The aim is a film height of 3.341 Å (tolerance 0.010 Å) for HfTeSe (sheet), to be reached by adjusting the share of Hf replaced by Nb. All runs are carried out with UPET at the PET-OMat-S level. No settings other than 0, 8.33, 14.29 and 25 % are available for runs.

Starting at 14.29 %, the calculation yields 3.381 Å. Too high a value is obtained, and with one run alone the direction cannot be judged. A second run at 0 % gives 3.313 Å. A straight line through the last two runs reaches the target at about 5.9 %. The nearest available setting, 8.33 %, gives 3.368 Å. The results for 0 % and 8.33 %, two adjacent settings, bracket the target of 3.341 Å, yet neither lies within the tolerance, so no setting can be given. Of the two, 8.33 % comes closest, with 3.368 Å. The target is reached at about 4.2 % when a straight line is drawn between the two results.